Which of 14 crystals that contain gallium has a maximum zone-centre phonon frequency without LO shift of 322.4 cm⁻¹, within 20.0 cm⁻¹? The maximum zone-centre phonon frequency without LO shift was calculated with PBEsol in VASP, one candidate at a time. For reference, here is the bulk modulus of every candidate, taken from previous calculations.

```
candidate	structure	bulk modulus (GPa)
AlGa3Se6	R3	75
AlGa3P3N	R3m	100
GaP	P4_2/mnm	78
GaInBiP	Pmm2	51
AlGaIn2S6	P-6m2	83
Ga4SbAs3	Amm2	64
CaGa	Cmcm	40
AlGa2As2N	Imm2	93
Sc3GaAs4	P3m1	62
GaInB2N4	P2/m	157
Hf2GaC	R-3m	149
Ga2In2Sb3As	Pmm2	50
GaIn3P4	P-43m	71
AlGa3Sb4	R3m	52
```

Earlier results for crystals that contain gallium show that those with a higher bulk modulus mostly have a higher maximum zone-centre phonon frequency without LO shift. This guides the choice of the next candidate.

1. First in line is Ga2In2Sb3As. Its maximum zone-centre phonon frequency without LO shift is 221.1 cm⁻¹.
2. Too low, so we looked for a higher bulk modulus. The choice is Ga4SbAs3, whose bulk modulus is 64 GPa, and the result is 255.3 cm⁻¹.
3. A linear estimate from the last two results points to a bulk modulus near 91 GPa. The closest remaining candidate is AlGa2As2N, at 93 GPa, which yields 485.4 cm⁻¹.
4. A straight-line estimate through the last two results lands at a bulk modulus of about 72 GPa. Since GaIn3P4, at 71 GPa, is closest among the rest, it was run next and gave 327.3 cm⁻¹.

That settles it. This crystal is the one looked for, after four runs in total.